The aim is to find the biaxial strain in the (100) plane that brings the minimum direct gap of AlAgS2 (I-42d) to 2.48 eV with a tolerance of 0.01 eV. Calculations are carried out at the SCAN level in VASP 6.6.1. Prior to these calculations, all structures were relaxed using HSE06. Runs are available exclusively at -2, -1, 0, +1 and +2 %, and no intermediate settings were examined.

The first calculation, at 0 %, gives 2.46 eV. With the result too low and only one point available, the trend cannot be inferred, so we also calculate at +2 %, obtaining 2.40 eV. From a linear estimate through the last two points, the target should lie at roughly -0.7 %. At -1 %, the closest available setting, we obtain 2.48 eV. Agreement with 2.48 eV is thus achieved within the tolerance, concluding the search after three runs.